This search finds the pressure for which the mean nearest-neighbour distance of Zr2Ge2TeO (P4mm) equals 2.614 Å within 0.003 Å. Calculations: MACE-MPA-0, MACE. The search is limited to 0, 2.5, 5, 7.5 and 10 GPa. Runs at other settings are not possible.

First run: 0 GPa, giving 2.632 Å. The current value is too high, and pressure usually brings the atoms closer together. We therefore try 2.5 GPa and get 2.614 Å. The target is met at 2.5 GPa, with 2.614 Å, after two runs.